## A target shear modulus among crystals that contain titanium

The question is which of 11 crystals that contain titanium has a shear modulus of 67 GPa, within 4 GPa. The shear modulus is calculated one candidate at a time with PET-MAD-S 1.6 in UPET.

Earlier calculations give the formation energy for every candidate. The following table lists them.

```
candidate   structure  formation energy (eV/atom)
Hf3TiAl2C2      P-3m1                       −0.79
TiAl5           P-3m1                       −0.06
Y2TiAlN4        P-42m                       −1.56
Hf3Ti5Si8          Pm                       −0.81
HfTi2CN2         C2/c                       −1.71
TiRu        CsCl type                       −0.85
HfTiTaN3         P3m1                       −1.65
Ti3TaSi4           Pm                       −0.74
TiVSi2           R-3m                       −0.26
Ti2VMoN4           Cm                       −1.39
TiTa5C6          Cmmm                       −0.81
```

Among crystals that contain titanium, a higher formation energy mostly goes with a lower shear modulus. The search uses this rule to choose the next candidate. We start with Hf3TiAl2C2. The calculation gives 113 GPa. Too high, so we move to a higher formation energy. The candidate is TiAl5, at −0.06 eV/atom. The calculation yields 23 GPa. From a linear estimate through the last two points, the target lies at a formation energy of about −0.42 eV/atom. TiVSi2, at −0.26 eV/atom, comes closest and returns 60 GPa. Too low, so we move to a lower formation energy. The candidate is Ti3TaSi4, at −0.74 eV/atom. The calculation yields 102 GPa. After four runs, the screening stops without a suitable crystal. The wanted formation energy should lie between −0.74 eV/atom and −0.26 eV/atom, given the results and the rule that guided the search. No candidate left to try falls inside this window. The nearest value came from TiVSi2, with 60 GPa.